### Matching the minimum direct gap of PbO (single layer) to a target through the biaxial strain in its plane

Using VASP and PBE, we sought the biaxial strain in its plane at which the minimum direct gap of PbO (single layer) comes to 2.543 eV, with a tolerance of 0.009 eV. Runs are available only at -0.5, 0, +0.5 and +1 %.

A first calculation at 0 % yields 2.496 eV. That is too low, and one run does not show which way to go, so a second run follows at +0.5 %. It gives 2.431 eV. From a straight line through the last two runs, the estimate is -0.36 %. The run at -0.5 %, nearest to it, gives 2.544 eV. That is within tolerance, so no further run is needed. The search took three runs.